**Searching among crystals with the half-Heusler structure for a prescribed maximum zone-centre phonon frequency without LO shift**

Which of 8 crystals with the half-Heusler structure has a maximum zone-centre phonon frequency without LO shift of 269.84 cm⁻¹, within 4.00 cm⁻¹, is examined here with SevenNet-0 in SevenNet, the maximum zone-centre phonon frequency without LO shift being calculated for one candidate at a time.

Values of the volume per atom are available from earlier calculations for all candidates and are collected in the table below.

```
candidate  volume per atom (Å³)
AlGaAu                    19.15
AlCuRh                    15.38
HfCoSi                    16.05
CeTeO                     25.13
AlCuAg                    17.46
MgHgBi                    28.85
KInIr                     26.47
ScPtSb                    21.67
```

Earlier results indicate that, within crystals with the half-Heusler structure, the maximum zone-centre phonon frequency without LO shift mostly falls as the volume per atom rises: those with a larger volume per atom have a lower maximum zone-centre phonon frequency without LO shift. The search was directed on this basis.

1. The search is begun with KInIr, giving 168.66 cm⁻¹.
2. The value is too low, and AlCuAg, having a smaller volume per atom of 17.46 Å³, is therefore examined. It gives 226.31 cm⁻¹.
3. To raise the result, a crystal with a smaller volume per atom is selected: AlCuRh (15.38 Å³). Its calculation yields 295.93 cm⁻¹.
4. A linear estimate from the two most recent results suggests a volume per atom of roughly 16.16 Å³. The closest candidate left is HfCoSi, at 16.05 Å³, which yields 269.42 cm⁻¹.

This crystal meets the target within the tolerance and is thus the one being looked for.